At which biaxial strain in the (111) plane does the strain normal to the plane of AlPt3 (Cu3Au type) come to 1.766 %? We accept results within 0.200 %. The calculations use LAK in VASP. The runs are limited to -2, -1, +1 and +2 %.

We start at −1 %. The result is 0.814 %.

The result was too low, so the setting had to change. From physics, a crystal that is stretched in a plane usually gets thinner across it. This points to −2 %, which gave 1.633 %. This is within the tolerance of the target, so the search ends.